Of 10 crystals of four elements, the aim was to identify one with an effective hole mass of 0.214 mₑ, to within 0.050 mₑ. The effective hole mass was obtained with PBE in SIESTA, candidate by candidate.

For each candidate, the minimum direct gap from earlier calculations is collected in the table below.

| candidate | minimum direct gap (eV) |
|---|---|
| LiScAg2Cl6 (Fm-3m) | 1.84 |
| BaZrAl2O6 (P4/mmm) | 2.05 |
| LaYAl2O6 (P-3m1) | 3.62 |
| MgCd2HgTe4 (Cm) | 0.78 |
| MgZnPb6Se8 (P2/m) | 0.42 |
| K2ScAuCl6 (Fm-3m) | 2.60 |
| Sr2Ca2Sb2O (Imm2) | 1.14 |
| HfSnPb2O6 (I4/m) | 2.43 |
| K2AuSbCl6 (Fm-3m) | 1.55 |
| SiGe2SnO8 (Immm) | 1.41 |

The choice was guided by earlier results for crystals of four elements, in which a larger minimum direct gap mostly went with a larger effective hole mass.

Starting with K2ScAuCl6, the effective hole mass was found to be 0.835 mₑ. As the result lay above the target, K2AuSbCl6 was taken next for its smaller minimum direct gap of 1.55 eV, and it gave 0.310 mₑ. A straight line through the last two results gave about 1.36 eV for the minimum direct gap at the target. The candidate left closest to this was SiGe2SnO8, at 1.41 eV, and it gave 1.407 mₑ. The result for SiGe2SnO8 moved away from the target, against the rule of thumb, which showed that the minimum direct gap was not all that mattered. The search was continued. Since the result was too high, the next candidate was chosen with a smaller minimum direct gap. This was MgZnPb6Se8 (0.42 eV), which gave 0.150 mₑ. A straight line through the last two results placed the target at a minimum direct gap of about 0.47 eV. Of the remaining candidates, MgCd2HgTe4 came nearest, with 0.78 eV, and gave 0.181 mₑ. This was the crystal that had been sought, and the search ended there.